This part records a search among 10 crystals that contain copper for a density of states near the Fermi level of 0.27 states/eV per atom, within 0.01 states/eV per atom. Each candidate was calculated on its own with RPBE in VASP. The geometries were relaxed with LDA in a separate step before I ran these calculations. Here are the candidates with their mean atomic mass, which I had before the search.

| candidate | structure | mean atomic mass (u) |
|---|---|---|
| Cu3Ag3Sn2 | Pmm2 | 93.96 |
| Cu3AuAs2 | P-4m2 | 89.58 |
| Cu3PdAs2 | P-4m2 | 74.48 |
| Cu3Ag3Pb2 | Pmm2 | 116.08 |
| Fe2CoCu | Pmmm | 58.54 |
| In2Cu3Ag3 | Pmm2 | 92.99 |
| Al2Cu3Ag3 | Pmm2 | 71.03 |
| NiCu3As2 | P-4m2 | 66.53 |
| Cu3Ag3Sb2 | Pmm2 | 94.72 |
| Al2CoCu | P4/mmm | 44.11 |

I chose candidates using a trend from earlier results for crystals that contain copper. Within this group, a higher mean atomic mass is mostly accompanied by a lower density of states near the Fermi level.

1. The search began with Al2Cu3Ag3, which gave a density of states near the Fermi level of 0.32 states/eV per atom.
2. That is too high, so I moved to a crystal with a higher mean atomic mass: Cu3PdAs2, at 74.48 u. It gave 0.34 states/eV per atom.
3. The result for Cu3PdAs2 moved away from the target, against the rule of thumb, so the mean atomic mass is not all that counts here. I carried on with the search regardless. To bring the value down, I turned to a crystal with a higher mean atomic mass. That was Cu3AuAs2, at 89.58 u, which gave 0.34 states/eV per atom.
4. Since the result was too high, the next candidate needed a higher mean atomic mass. I chose Cu3Ag3Sb2, with 94.72 u, and got 0.27 states/eV per atom.

The value is close enough to 0.27 states/eV per atom, so this crystal is the one I wanted, found after four runs.